Finding the biaxial strain in the (001) plane that gives MgZnO2 (I-42d) a desired band gap

This section seeks the biaxial strain in the (001) plane at which MgZnO2 (I-42d) attains a band gap of 5.32 eV, to within 0.01 eV, using DD-RSH-CAM as implemented in VASP. The geometries were not relaxed anew here, but taken from an earlier relaxation with PBEsol. Calculations are available only at -0.75, 0, +0.75 and +1.5 %, so the answer can be given only in terms of these settings.

At 0 %, the initial run produces 5.36 eV. This value is above the target, and to find out which way to proceed a second run is made at +1.5 %, which gives 5.26 eV. The last two runs, joined by a straight line, suggest that the target lies at about +0.60 %. The next run therefore uses +0.75 %, the nearest setting available, and gives 5.30 eV. The search ends without a setting that meets the tolerance. The target of 5.32 eV lies between the results at the neighbouring settings 0 % and +0.75 %, yet neither comes close enough, the nearer being +0.75 % with 5.30 eV. A straight line between the two results would reach the target at about +0.50 %.

The complete sequence of runs set out above is given in the table below, from the first calculation to the last.

```
strain (%)  band gap (eV)
0                    5.36
1.5                  5.26
0.75                 5.30
```